Setting the density of MoTeSe (Cm) by varying the biaxial strain in the (100) plane

The question is which biaxial strain in the (100) plane gives MoTeSe (Cm) a density of 7.243 g/cm³, with a tolerance of 0.008 g/cm³. r2SCAN+rVV10 calculations in VASP settle it. Only the settings -1.5, -1, -0.5 and 0 % are available for calculation, and no values in between can be run.

The search begins at 0 %, with a result of 7.193 g/cm³.

It is known that stretching a crystal usually lowers its density. Because the current value is too low, the next run used -0.5 % and obtained 7.248 g/cm³.

This is within the tolerance. The search is complete after two runs.